I search 12 crystals that contain boron for a longitudinal speed of sound of 4.6 km/s ± 0.2 km/s, calculating one candidate after another with PET-OMat-S in UPET 0.3.1. The table shows the mean atomic mass, which is known for all candidates.

```
candidate,structure,mean atomic mass (u)
GaInBP3,Imm2,48.0
AlB2Sb3,I-4m2,69.0
ZrTi2NbB8,Cmmm,30.5
Ta6Si2B,P-62m,128.1
AlInB2Sb4,Cm,81.3
LiPbBO4,I-4,41.3
InBPN,R3m,42.7
VZn2BO6,R3,28.9
Li2InBS4,I-4,33.5
B3P2N,Imm2,18.1
InB4P5,Cm,31.3
AlGa2B2P5,R3m,34.3
```

Guide for the choice: in earlier results for crystals that contain boron, crystals with a higher mean atomic mass have mostly had a lower longitudinal speed of sound.

My first run is for AlGa2B2P5. The longitudinal speed of sound is 7.3 km/s. Too high. I pick AlB2Sb3, with a higher mean atomic mass of 69.0 u, and get 4.7 km/s. That puts it within the tolerance of the target, so this is the crystal sought, found after two runs.